Finding a crystal with a wanted volume per atom among crystals of three elements

The question was which of 9 crystals of three elements has a volume per atom of 11.91 Å³, within 0.40 Å³. The volume per atom had to be calculated with CHGNet 0.3.0 in the chgnet package for one candidate at a time. The mean atomic mass is already known for every candidate and is listed below:

```
candidate  structure  mean atomic mass (u)
Ga5As2P3          C2                  59.1
NaCu4S4        P-3m1                  45.0
LuRh3B2       P6/mmm                  84.2
Gd2SeO2        P-3m1                  85.1
WSnO5             Pm                  54.6
NaCoO2          R-3m                  28.5
Pb8SeS7         P2/m                 122.6
CaSnO3           R3m                  41.4
ZrTiO4         I-4m2                  33.8
```

In earlier results for crystals of three elements, the mean atomic masses and volumes per atom mostly rise together, a higher mean atomic mass going with a larger volume per atom. I used this when choosing among the candidates.

Starting with Ga5As2P3, I obtained a volume per atom of 21.87 Å³.

As the value was too high, I moved to NaCoO2, whose mean atomic mass of 28.5 u is lower. It gave 9.80 Å³.

The last two results, taken on a straight line, point to a mean atomic mass of about 33.8 u. With 33.8 u, ZrTiO4 comes nearest of the remaining candidates, and its result was 13.28 Å³.

I regret that the search ended without finding a crystal that meets the requirement. By the rule that guided it and by the results obtained, the mean atomic mass of the wanted crystal should fall between 28.5 u and 33.8 u. No untried candidate lies in that interval. Of all the crystals computed, ZrTiO4 came closest, with 13.28 Å³.